**Adjusting share of B replaced by Al to reach a target volume per atom in BP (zinc blende)**

For BP (zinc blende), we look for the share of B replaced by Al that gives a volume per atom of 13.997 Å³ within 0.500 Å³. The volume per atom is calculated with PET-OMat-S, using UPET 0.3.1. For this question, the set of allowed settings is fixed: 0, 25, 50, 75 and 100 %.

Run 1 is at 100 % and gives 20.894 Å³.

The result of the first run, made at the edge of the range of settings, was above the target. This leaves settings on one side only. Of these, 50 % is run next, with the result 16.043 Å³.

A straight line through the last two runs reaches the target at about 29 %. The nearest available setting is 25 %, and it gives 13.984 Å³.

The result meets the target of 13.997 Å³ within the tolerance. The search stops here.

The following table summarizes every run above, listed in the sequence in which it was done.

```
share replaced (%),volume per atom (Å³)
100,20.894
50,16.043
25,13.984
```